Which of 8 crystals of space group P-42_1m that contain oxygen has a density of 5.65 g/cm³, within 0.10 g/cm³? We calculate the density one candidate at a time with rev-vdW-DF2 in VASP. The table below gives the known mean atomic mass of each candidate.

| candidate | mean atomic mass (u) |
|---|---|
| CdMoTeO6 | 47.99 |
| HgWSO6 | 56.94 |
| CdWMoO6 | 54.24 |
| HgWTeO6 | 67.56 |
| CdMoSeO6 | 42.59 |
| NbCl3O | 43.05 |
| CdMoSO6 | 37.38 |
| HgWSeO6 | 62.16 |

Among crystals of space group P-42_1m that contain oxygen, a higher mean atomic mass has mostly gone with a higher density in earlier results, which helped direct the search. For the first candidate, NbCl3O, the calculation gives 3.13 g/cm³. With the result too low, the search moves to HgWSeO6, whose mean atomic mass of 62.16 u is higher, and obtains 7.46 g/cm³. From the last two results, a linear estimate suggests a mean atomic mass of about 54.17 u. Among the remaining crystals, CdWMoO6 (54.24 u) lies nearest and gives 7.24 g/cm³. Since the result lies above the target, we turn to a crystal with a lower mean atomic mass, namely CdMoTeO6 (47.99 u), which yields 5.64 g/cm³. Since this result lies within the tolerance, the crystal is the one sought, and no further candidates were needed.